**Which pressure gives V2MoS6 (P4_2/mnm) the wanted lattice parameter a**

At which pressure does the lattice parameter a of V2MoS6 (P4_2/mnm) reach 5.59 Å, within 0.01 Å? PBEsol calculations in VASP 6.6.1 answer this. Calculations are available only at 0, 5, 10 and 15 GPa.

Run one, at 0 GPa: 5.70 Å. It is known that pressure usually shortens the lattice parameters. The value so far is too high, so the search continues with 10 GPa, which yields 5.58 Å. At 10 GPa, the value of 5.58 Å meets the target of 5.59 Å. The search took two runs. By interpolation, the setting for exactly 5.59 Å is about 9.17 GPa.